### Crystals that contain nickel with a desired transverse speed of sound

The target is a transverse speed of sound of 2.891 km/s within 0.090 km/s. Candidates are 14 crystals that contain nickel, calculated successively with PET-OMat-S in UPET.

The mean nearest-neighbour distance of each candidate is known from earlier calculations, as listed below.

```
candidate	mean nearest-neighbour distance (Å)
Mn2CdNi (P4/mmm)	2.62
Co2NiAuSn4 (P2/m)	2.59
NiPd3Si8 (Pm-3m)	2.41
Al2Ni3Cu2Rh (Fmm2)	2.53
Al3InCo2Ni2 (I4mm)	2.51
In2Ni3Pd3Sb2 (Pmm2)	2.61
NiSnP2O8 (C2/m)	1.62
NiPb2 (Pnnm)	2.62
Fe3Co4Ni5 (Pmm2)	2.48
FeCoNi6B4 (Amm2)	2.12
NiReP (Pnma)	2.26
Ni2CuAg3Sn2 (Pm)	2.70
CdNi3N (Pm-3m)	2.09
Al2CoNi (P2_1)	2.40
```

For crystals that contain nickel, earlier results link a larger mean nearest-neighbour distance mostly to a lower transverse speed of sound. This guides the selection. For Co2NiAuSn4, the first candidate, the transverse speed of sound is 2.007 km/s. This is too low, so a crystal with a smaller mean nearest-neighbour distance follows: NiReP (2.26 Å), giving 2.868 km/s. This crystal is the one sought, and the search ends.